**Finding the strain along [111] under uniaxial stress at which TaV2 (cubic Laves) reaches a target uniaxial stress**

At what strain along [111] under uniaxial stress does TaV2 (cubic Laves) reach a uniaxial stress of −1.2 GPa, within 0.2 GPa? Calculations with PET-OMat-S in UPET can answer that, as follows. Runs can be set up at -1.6, -0.8, +0.8 and +1.6 %, but not at any setting other than these.

The first calculation is at +1.6 % and yields 1.7 GPa. Here it helps to recall that more stretching needs more tensile stress. The value is currently too high, so the next run uses +0.8 % and gives 0.8 GPa. From a straight line through the two most recent results, the target should be at about −0.98 %. The run at −0.8 %, as close as possible to that, gives −0.8 GPa. The change was in the right direction, only too small. Continuing to −1.6 % gives −1.7 GPa. The neighbouring settings −1.6 % and −0.8 % give results on either side of −1.2 GPa, but both miss the tolerance, and there is nothing in between to try. The better of the two is −0.8 %, with −0.8 GPa. Linear interpolation between them suggests the target would be reached at about −1.16 %.